**The maximum zone-centre vibration frequency of GaAs (zinc blende) as a function of share of Ga replaced by Al**

We look for the share of Ga replaced by Al that brings the maximum zone-centre vibration frequency of GaAs (zinc blende) to 250.6 cm⁻¹, to within 6.0 cm⁻¹, calculating with PW91 in VASP. Only the settings 0, 25, 50, 75 and 100 % were available for the calculations.

Our first run is at 25 %, and it comes out at 343.5 cm⁻¹.
The value is above the target. With only one run we cannot tell which direction helps, so we try 75 % as well, which gives 363.9 cm⁻¹.
That moved away from the target, so the next run is on the other side, at 0 %, with 253.8 cm⁻¹.
With this result inside the tolerance, we can stop the search.

To keep track of them, the runs are listed here in the same order in which they were done.

<table>
<tr><th>share replaced (%)</th><th>max. vibration at Γ (cm⁻¹)</th></tr>
<tr><td>25</td><td>343.5</td></tr>
<tr><td>75</td><td>363.9</td></tr>
<tr><td>0</td><td>253.8</td></tr>
</table>